# Target band gap of Ga3InO6 (Cm) and the strain along [001] under uniaxial stress that yields it

Using GPAW 26.7.0 with PBEsol, we locate the strain along [001] under uniaxial stress at which Ga3InO6 (Cm) reaches a band gap of 1.450 eV to within 0.005 eV. A preceding relaxation with PBE provides the crystal structures used here. The available settings are limited to 0, +0.8, +1.6 and +2.4 %.

A first run at +1.6 % gives a value of 1.489 eV.

The result lies above the target, so we probe +2.4 % to see which way the value moves. This run gives 1.452 eV. This lies within the tolerance of the target, and the search ends here.